The goal is a crystal with a band gap of 4.06 eV. A deviation of up to 0.20 eV is accepted. There are 13 crystals that contain germanium to choose from. We calculate them one by one with HSE06@PBE in GPAW. These calculations start from structures relaxed beforehand with PBE.

The known mean atomic mass of the candidates is as follows.

```
candidate,structure,mean atomic mass (u)
Mg2Zn2Ge3SnO12,R3,35.4
MgZn3Ge4O12,C2,35.1
Si9Ge3N16,P1,24.8
Si2Ge3SnN8,P1,36.1
SiGe4SnN8,C2/m,39.2
GeC2O6,C2,21.4
ZrHfGe2O8,C2/m,45.2
SiGe2SnO8,P2,35.0
Ge3Sn3N8,Imm2,49.0
GeSiC2,P6_3mc,31.2
Si3Ge5,P3m1,55.9
SiGeO4,P6_3,27.5
Si5GeN8,R-3m,23.2
```

The choice follows a trend seen in earlier results for crystals that contain germanium. Those with a higher mean atomic mass mostly have a smaller band gap.

First comes Si3Ge5. Its result is 0.95 eV. Since the result is too low, Mg2Zn2Ge3SnO12 comes next. Its mean atomic mass of 35.4 u is lower. The calculation gives 4.15 eV. This is the answer. Mg2Zn2Ge3SnO12 reaches 4.15 eV and meets the target after two runs.